The question is at which number of layers the band gap of MoSe2 (P6_3/mmc) comes to 0.898 eV, within 0.040 eV. It is settled by PBE+D3(BJ) calculations run in VASP. Runs are possible only at 1, 2, 3 and 5 layers.

Starting at 2 layers: 1.098 eV. The result lies above the target, so a second run at 5 layers is needed to find the direction. It gives 0.816 eV. The target lies between the results at 2 layers and 5 layers, so the next run is at 3 layers, between them. It gives 0.926 eV. This is within the tolerance, so the search ends.